### Search over pressure for a chosen mean nearest-neighbour distance of Si3N4 (P31c)

The mean nearest-neighbour distance of Si3N4 (P31c) depends on the pressure, and GFN1-xTB runs in tblite 0.8.0 are used to find where it reaches 1.7632 Å, within 0.0008 Å. The set of permitted settings is limited to 0, 1.5, 3 and 6 GPa.

At 0 GPa, the first run yields 1.7710 Å.

It is known that pressure usually brings the atoms closer together. As the value so far is too high, 3 GPa is the appropriate next setting. It yields 1.7627 Å. That lies within the tolerance, which ends the search.